Crystals of space group I-4: screening by band gap

For 13 crystals of space group I-4, the question is which one has a band gap of 0.93 eV within 0.10 eV. Runs use PBEsol+D3(BJ) with GPAW, one crystal at a time. All crystal structures are those relaxed with PBEsol before the present runs. For every candidate the mean atomic mass is available beforehand:

| candidate | mean atomic mass (u) |
|---|---|
| Mg2SiSnP4 | 39.91 |
| GaAuHg2Te4 | 147.28 |
| ZnGa2S4 | 47.58 |
| LiGeBO4 | 22.05 |
| Cd2GeSnP4 | 67.51 |
| Mg2SiSnSb4 | 85.31 |
| Mg2SiSnAs4 | 61.89 |
| ZnGaInTe4 | 108.62 |
| Ga2HgS4 | 66.90 |
| Cu2ZnSnSe4 | 78.38 |
| Al2CdS4 | 42.09 |
| Ga2CdSe4 | 81.11 |
| Al2CdSe4 | 68.89 |

The candidates are crystals of space group I-4. Earlier results for crystals of space group I-4 indicate that a higher mean atomic mass mostly comes with a smaller band gap, and this guides which candidate is tried.

Cd2GeSnP4 comes first and gives 0.59 eV. Too low: the search moves to a lower mean atomic mass, choosing Mg2SiSnAs4 (61.89 u). The result is 0.99 eV. This crystal is the one that was looked for. No further candidates are checked.